Screening of films with (001) faces that contain boron for a target work function

Among 10 films with (001) faces that contain boron, one with a work function of 5.09 eV, within 0.06 eV, was sought. The work function was calculated for one candidate at a time with VASP 6.6.1 at the PBEsol level. The candidates are listed below together with their mean nearest-neighbour distance, taken from earlier calculations.

```
candidate      crystal structure                    film  mean nearest-neighbour distance (Å)
ZrB12(001)                 Fm-3m                   7.4 Å                               1.7414
Fe2MoB4(001)                Immm                  18.8 Å                               1.9340
CoNiB2(001)               P2_1/m                  16.0 Å                               1.9238
Al2Fe5B3(001)                  –  7 Å, Al at the surface                               2.0228
AlNi3B2(001)                   –  9 Å, Al at the surface                               2.0138
TaB(001)                    Cmcm                   9.4 Å                               2.0717
CoB(001)                    Pnma                   3.9 Å                               1.8576
Pd3B(001)                   Pnma                   9.7 Å                               2.0951
Fe3CoB4(001)                   –  8 Å, Co at the surface                               1.8994
TiB(001)                    Pnma                   6.8 Å                               2.0013
```

Earlier results for films with (001) faces that contain boron show that those with a larger mean nearest-neighbour distance mostly have a smaller work function. This is used to guide the choice of candidates.

Al2Fe5B3(001) was calculated first, yielding a work function of 4.03 eV.

Since the last result was too low, a candidate with a smaller mean nearest-neighbour distance was taken. For CoB(001) (1.8576 Å), 5.32 eV was obtained.

A linear estimate from the last two results indicated a mean nearest-neighbour distance of about 1.8871 Å. The nearest remaining candidate, Fe3CoB4(001) (1.8994 Å), yielded 5.06 eV.

The target of 5.09 eV is thus met within the tolerance, and the search is concluded after three runs.